Which of 13 crystals that contain barium has a band gap of 1.741 eV, within 0.100 eV, is determined with PBE in Elk, the band gap being calculated for one candidate at a time. Relaxation of the structures had been carried out beforehand with PBEsol.

Values of the mean atomic mass are known for all candidates and are summarised below.

| candidate | mean atomic mass (u) |
|---|---|
| BaSrO2 (P4/mmm) | 64 |
| BaSrZr2O6 (P4/mmm) | 50 |
| BaSrBrN (R3m) | 80 |
| BaAu2Se2 (I4/mmm) | 138 |
| BaSn2 (P-3m1) | 125 |
| BaCu2Se2 (I4/mmm) | 84 |
| Ba3SeO2 (I4/mmm) | 87 |
| BaHg (CsCl type) | 169 |
| BaO (NiAs type) | 77 |
| BaLiP (P-62m) | 58 |
| BaAg2Se2 (I4/mmm) | 102 |
| BaSb2 (P6/mmm) | 127 |
| Ba3Li (Fm-3m) | 105 |

Earlier results for crystals that contain barium indicate that a higher mean atomic mass mostly comes with a smaller band gap, and the candidates are chosen with this in mind. The first candidate is BaSb2, for which a band gap of 0.000 eV is obtained. As the value is too low, BaO is calculated next, its mean atomic mass being lower at 77 u. The result is 2.539 eV. A straight line through the last two results places the target at a mean atomic mass of about 93 u. Of the remaining candidates, Ba3SeO2 comes nearest (87 u) and gives 1.771 eV. The target value of 1.741 eV is reached with this crystal, after three runs in total.